The task is to pick from 12 crystals of space group P4/mmm the one whose maximum zone-centre phonon frequency without LO shift is 256 cm⁻¹, to within 20 cm⁻¹. Each candidate in turn is calculated with MACE-MPA-0, using MACE.

The mean atomic mass is already known for each candidate.

| candidate | mean atomic mass (u) |
|---|---|
| GaPb2SbO6 | 70.19 |
| SrFe2SnO6 | 41.40 |
| BaCaRu2O6 | 47.55 |
| VAlCo2 | 48.95 |
| CaLa2CdAg4 | 107.72 |
| MnFe2Pt9 | 160.20 |
| HfNbN2 | 74.85 |
| CuPbS2 | 83.72 |
| HfNbC2 | 73.85 |
| NbCo2Ir | 100.75 |
| CsLaHf2O6 | 72.48 |
| Ba2NbGaO6 | 53.33 |

Earlier results on crystals of space group P4/mmm show mean atomic mass and maximum zone-centre phonon frequency without LO shift moving in opposite directions in most cases. So a higher mean atomic mass points to a lower maximum zone-centre phonon frequency without LO shift.

The first calculation, for CaLa2CdAg4, gives a maximum zone-centre phonon frequency without LO shift of 156 cm⁻¹.

The value is too low. Next comes NbCo2Ir, whose mean atomic mass is lower, at 100.75 u. It gives 216 cm⁻¹.

This lies below the target. We move to a lower mean atomic mass and pick HfNbN2 (74.85 u). It gives 449 cm⁻¹.

The last two results, joined by a straight line, point to a mean atomic mass of about 96.30 u. Nearest among the remaining crystals is CuPbS2, with 83.72 u. Its result is 259 cm⁻¹.

This is the crystal we looked for.